# The hunt through crystals of space group P6_3/m for a given elastic constant C12

The search covers 8 crystals of space group P6_3/m, looking for one with an elastic constant C12 of 181.0 GPa, within 3.0 GPa. Each candidate is calculated separately with PBE in the unnamed code.

The table shows the mean nearest-neighbour distance for every candidate, taken from earlier calculations.

| candidate | mean nearest-neighbour distance (Å) |
|---|---|
| Si3N4 | 1.745 |
| Sn3P4 | 2.545 |
| Sn3Sb4 | 2.913 |
| Sc3Ru2 | 2.643 |
| Sr3GaN3 | 2.196 |
| Sn3N4 | 2.052 |
| Ge3P4 | 2.366 |
| Sr3AlN3 | 2.154 |

A pattern from earlier results for crystals of space group P6_3/m helps here: those whose mean nearest-neighbour distance is larger mostly have an elastic constant C12 that is lower.

The search starts with Sc3Ru2, whose elastic constant C12 turns out to be 79.8 GPa.

The result lies below the target. We move to a crystal with a smaller mean nearest-neighbour distance, Sn3N4 (2.052 Å), and get 98.0 GPa.

That is too low, so the next candidate should have a smaller mean nearest-neighbour distance: Si3N4, at 1.745 Å. It gives 180.9 GPa.

That matches the target of 181.0 GPa within the tolerance, so the search ends with this crystal.